# Finding the pressure that gives SiC2N4 (Pn-3m) a chosen maximum zone-centre phonon frequency without LO shift

Calculations with PBEsol, run in VASP, can tell us at which pressure the maximum zone-centre phonon frequency without LO shift of SiC2N4 (Pn-3m) comes to 2506.76 cm⁻¹, within a tolerance of 4.00 cm⁻¹. It helps to keep in mind that the calculations cover just 0, 1, 2, 3 and 4 GPa, and nothing beyond these settings.

The search opens at 0 GPa, with a result of 2454.87 cm⁻¹. The first run already used a setting at one end of the available range, and its result came out too low. That leaves only settings on one side to try, so the next run uses 1 GPa. It gives 2475.19 cm⁻¹. The last two points, joined by a straight line, suggest about 2.6 GPa. So the next run is at 3 GPa, the nearest setting, with a result of 2514.52 cm⁻¹. One of the runs at 1 GPa and 3 GPa is above the target and the other below it. A run at 2 GPa, in between, gives 2495.05 cm⁻¹. Two adjacent settings, 2 GPa and 3 GPa, produce results on opposite sides of 2506.76 cm⁻¹, but both are too far from it to count. The search therefore finds no suitable setting. The closest result belongs to 3 GPa, at 2514.52 cm⁻¹, and linear interpolation between the two puts the target near 2.6 GPa.